A series of TASK calculations in GPAW was undertaken to establish the biaxial strain in the (001) plane at which the band gap of MgBe3Ge4P8 (C2) lies within 0.010 eV of 1.331 eV. The structures used here were relaxed beforehand with HSE06. Runs are possible at -2.25, -1.5, -0.75 and 0 % and at no other settings.

The initial run was made at 0 % and produced 1.527 eV. The first run used the setting at one end of the range, and its value came out too high. That leaves only the settings on one side, so -0.75 % is tried next. It gives 1.485 eV. The direction of the last step was correct, but its size was not sufficient. Proceeding further to -2.25 % gave 1.330 eV. The result is within the tolerance, so no further runs are required. If the runs are interpolated, 1.331 eV exactly is expected at approximately -2.240 %.